Problem: find a crystal among 14 crystals of three elements with a transverse speed of sound of 3.23 km/s, within 0.09 km/s. Method: calculate the transverse speed of sound with PET-OMat-S+D3(BJ) in UPET, candidate by candidate.

The mean nearest-neighbour distance of the candidates, from earlier calculations, is as follows.

```
candidate              mean nearest-neighbour distance (Å)
MnZnTe2 (Cm)                                          2.66
AlGaRu (Fdd2)                                         2.57
In2IBr (C2/m)                                         3.14
Sr4SeS3 (Pm-3m)                                       3.02
Cd2SeS (P-4m2)                                        2.57
TiCoAs (half-Heusler)                                 2.40
In5As4P (Cm)                                          2.61
Hg6TeS5 (C2)                                          2.58
LuTaO4 (R-3m)                                         2.10
Sc3Al2N5 (Immm)                                       2.10
InHO2 (Pa-3)                                          1.46
TiPtSi (half-Heusler)                                 2.52
Mg4Te3Se (P3m1)                                       2.69
Ge3Sn3N8 (R3)                                         1.90
```

For crystals of three elements, earlier results show that mean nearest-neighbour distance and transverse speed of sound mostly move in opposite directions: a larger mean nearest-neighbour distance usually means a lower transverse speed of sound. The choice follows from this.

The first candidate is Ge3Sn3N8, with a transverse speed of sound of 2.93 km/s. Since the value is too low, we choose InHO2, whose mean nearest-neighbour distance is smaller, at 1.46 Å. Its result is 3.18 km/s. This crystal meets the target of 3.23 km/s within the tolerance, so it is the one we wanted.